# Target volume per atom for GaTlTeSe (P3m1): search over biaxial strain in the (0001) plane

This search targets a volume per atom of 29.700 Å³, within 0.070 Å³, for GaTlTeSe (P3m1), varying the biaxial strain in the (0001) plane. All runs use PBE+D3(BJ) in GPAW. Calculations are available only at the following settings: -3.6, -2.4, -1.2 and 0 %.

At 0 %, the first run yields 30.099 Å³. It is known that stretching a crystal usually gives it more volume. As the value was too high, the search moved to -1.2 %, and the result was 29.659 Å³. This is within the tolerance, and the search was stopped after two runs.